We look for the biaxial strain in the (11-20) plane at which the mean nearest-neighbour distance of B2CS (R3m) equals 1.662 Å, allowing a tolerance of 0.002 Å. The answer comes from calculations with PBEsol in VASP. Calculations are available only at the following settings: -2.4, -1.2, 0, +1.2 and +2.4 %.

A first calculation at 0 % yields 1.685 Å. Because stretching a crystal usually moves its atoms apart, a result that is too high tells us which side to search on. The next run uses -2.4 % and gives 1.661 Å. This is close enough to 1.662 Å to stop, after two runs in total. An interpolation between the runs puts the exact value of 1.662 Å at about -2.30 %.